### A crystal with a chosen mean nearest-neighbour distance among crystals that contain tin

We look for a crystal among 12 crystals that contain tin with a mean nearest-neighbour distance of 2.773 Å. A result within 0.040 Å counts. Each candidate is calculated on its own with r2SCAN in the unnamed code.

The following table lists the mean atomic mass of the candidates, which is already known.

| candidate | mean atomic mass (u) |
|---|---|
| CuAgSn2 (P3m1) | 102 |
| WSnO5 (Pmc2_1) | 55 |
| Sn2TeSe (P4/mmm) | 111 |
| Si11Sn (P3m1) | 36 |
| SrCdSnH2 (P3m1) | 64 |
| NiCu2Sn (F-43m) | 76 |
| Na2BeSnS4 (I-4) | 38 |
| GeSnC2 (P-4m2) | 54 |
| SiSn6O8 (F-43m) | 58 |
| MnNi2Sn (Heusler) | 73 |
| MgZn3SiSnO8 (R3m) | 35 |
| Ni2CuSn (Amm2) | 75 |

I used a trend from earlier results for crystals that contain tin. In these, a higher mean atomic mass mostly comes with a larger mean nearest-neighbour distance.

First we calculate MgZn3SiSnO8. It gives 1.873 Å. This is too low. So we pick a crystal with a higher mean atomic mass: CuAgSn2, with 102 u. It gives 2.749 Å. This result is within the tolerance, so the search is over. This is the crystal we wanted.